# Target electron affinity within films that contain zinc

The question is which of 9 films that contain zinc has an electron affinity of 4.27 eV, within 0.04 eV. The electron affinity is calculated for one candidate at a time with SCAN in VASP. The structures used here come from an earlier relaxation with PBE. Earlier calculations give the band gap of each candidate. The table lists these values.

```
candidate         crystal structure    film  band gap (eV)
ZnBeSe2(110)                  I-42d   9.7 Å           2.91
Zn2Cd3TeSe4(010)                 Cm   6.5 Å           1.86
Mg2ZnO3(001)                   Immm  18.1 Å           1.92
ZnS(10-10)                   P6_3mc  16.7 Å           2.23
LiZnSb(10-10)                P6_3mc   7.7 Å           0.38
ZnAs(100)                      Pbca   8.6 Å           1.00
Mg2ZnCdO4(11-20)               P3m1   6.7 Å           1.93
ZnCdBrN(11-20)                  R3m   6.9 Å           0.75
MgZnSeS(11-20)                 P3m1  10.1 Å           2.92
```

Among films that contain zinc, a larger band gap mostly goes with a smaller electron affinity. This rule comes from earlier results. It is used to pick the next candidate. The search starts with ZnCdBrN(11-20). The result is 4.69 eV. The value is too high. The search moves to a larger band gap. For ZnAs(100), with 1.00 eV, the result is 4.27 eV. This crystal is the one that was looked for.